## Tuning the lattice parameter c of GaN (wurtzite) by pressure

The target is a lattice parameter c of 5.160 Å for GaN (wurtzite), with a tolerance of 0.002 Å. The setting varied is the pressure. Each run uses Tersoff in LAMMPS. The set of possible settings was limited to 0, 1.5, 3, 4.5 and 6 GPa.

At 0 GPa, the calculation yields 5.194 Å. The value obtained so far is too high. Since pressure usually shortens the lattice parameters, the search moves to 1.5 GPa. This run gives 5.182 Å. By a linear estimate, the target lies at roughly 4.3 GPa. The run is made at 4.5 GPa, the nearest available setting. It returns 5.159 Å. This value meets the target of 5.160 Å within the tolerance. The search is complete.